**Which biaxial strain in the (100) plane yields the wanted volume per atom in BaCaTi2O6 (I-42m)**

Which biaxial strain in the (100) plane gives BaCaTi2O6 (I-42m) a volume per atom of 12.231 Å³? A deviation of up to 0.030 Å³ is accepted. The volume per atom is calculated with PBEsol in the unnamed code. Only 0, +1.2, +2.4 and +3.6 % are open to calculation.

The first run, at +1.2 %, gives 12.052 Å³. So far the result is too low. We know that stretching a crystal usually gives it more volume. That points to +3.6 %, which gives 12.444 Å³. By a linear estimate, the target lies at about +2.3 %. The closest available setting is +2.4 %, and it gives 12.246 Å³. The target is 12.231 Å³, and this result lies within the tolerance. We stop here.